The question was at which biaxial strain in the (0001) plane the minimum direct gap of ZrS2 (CdI2 type) reached 2.265 eV, within 0.030 eV. It was answered with G0W0@PBE calculations in ABINIT. All crystals were taken in structures that had already been relaxed with PBE+D3(BJ). Runs were available for -4.5, -3, -1.5 and 0 %, and only for these.

The run at -3 % came first and yielded 2.064 eV.

The first value fell short of the target, and a second run at -1.5 % was needed to find the direction. It gave 2.273 eV.

The result lay within the tolerance of the target, so no further runs were made.

Exactly 2.265 eV corresponded to about -1.56 %, by interpolation between the runs.